Which of 13 crystals of space group P3m1 has an effective electron mass of 0.716 mₑ, within a tolerance of 0.020 mₑ? To answer this, the effective electron mass of individual candidates is calculated in turn with GLLB-SC in GPAW 26.7.0. Prior to these calculations, the crystal structures were relaxed with rev-vdW-DF2. Values of the minimum direct gap, obtained in earlier calculations, are available for all candidates and are given below.

```
candidate	minimum direct gap (eV)
GaB3P2N2	0.3
Ge2SbAsSe5	0.4
TiSn2SeS5	0.7
HfSn2SeS5	2.0
PtAsF	2.1
Zr2SeS3	2.0
W4Te7Se	0.9
ZnPbTe2	1.3
GeBi3SbS7	1.2
SnBi2Sb2Te7	0.4
ZrSn2SeS5	1.9
Ge2SbAsTe5	0.4
ZnPbSe2	1.6
```

In selecting candidates, use is made of the observation, based on earlier results for crystals of space group P3m1, that a larger minimum direct gap is mostly associated with a larger effective electron mass.

For Ge2SbAsSe5, the first crystal considered, the effective electron mass comes out as 0.411 mₑ. The result is below the target, which points to a crystal with a larger minimum direct gap. For GeBi3SbS7, with a minimum direct gap of 1.2 eV, the value obtained is 0.287 mₑ. Against the expected tendency, GeBi3SbS7 takes the value further from the target. Evidently, the minimum direct gap does not determine the outcome on its own. To raise the result, a candidate with a larger minimum direct gap is selected, namely PtAsF (2.1 eV). It yields 0.712 mₑ. This crystal is therefore the one that was sought, and the search ends after three runs.